# Ti2Ta2NbCo5 (P4/mmm): adjusting the biaxial strain in the (110) plane to set the in-plane stress

The task is to find the biaxial strain in the (110) plane that gives Ti2Ta2NbCo5 (P4/mmm) an in-plane stress of 5.17 GPa within 0.60 GPa. Each run is a PET-OMAD-S calculation in UPET. The set of possible settings is fixed: -3, -1.5, +1.5 and +3 %.

At -3 %, the first calculation gives -6.89 GPa.

So far the value is too low. The next setting follows from the fact that more stretching needs more tensile stress, which points to +1.5 %. Its result is 3.02 GPa.

Linearly, the last two runs point to about +2.5 %. The nearest setting is +3 %, and the calculation there gives 5.27 GPa.

That is within the tolerance, so the search stops here.